# Selection from films with (100) faces that contain copper by surface energy

Target: a surface energy of 1.0 J/m² within 0.1 J/m², among 12 films with (100) faces that contain copper. Each candidate was calculated individually with EAM using LAMMPS. For each candidate, the mean nearest-neighbour distance is available from earlier calculations and is given in the following table.

| candidate | crystal structure | film | mean nearest-neighbour distance (Å) |
|---|---|---|---|
| NiCu(100) | C2/m | 13.6 Å | 2.49 |
| CoCu4(100) | C2/m | 7.3 Å | 2.49 |
| CoNiCu(100) | Imm2 | 3.7 Å | 2.46 |
| Ni2Cu5(100) | C2/m | 4.0 Å | 2.47 |
| CuAu(100) | Pmmn | 4.2 Å | 2.53 |
| Co2Cu4Ag(100) | C2/m | 5.3 Å | 2.53 |
| CoNiCu2(100) | I-4m2 | 3.5 Å | 2.49 |
| Al5Cu(100) | Cmmm | 3.9 Å | 2.55 |
| Co3NiCu2(100) | C2/m | 4.1 Å | 2.47 |
| Ni2Cu3(100) | C2/m | 3.6 Å | 2.47 |
| Al2CuAg(100) | Imm2 | 4.4 Å | 2.66 |
| NiCu2Ag(100) | I-4m2 | 3.7 Å | 2.54 |

Earlier results for films with (100) faces that contain copper show that those with a larger mean nearest-neighbour distance mostly have a lower surface energy. This trend guided the choice of candidates.

The calculation for Ni2Cu3(100), taken first, yields 2.8 J/m². Since the value exceeds the target, Al5Cu(100) was taken next because of its larger mean nearest-neighbour distance of 2.55 Å. The result is 1.1 J/m². This crystal is the one sought, and the search ends after two runs.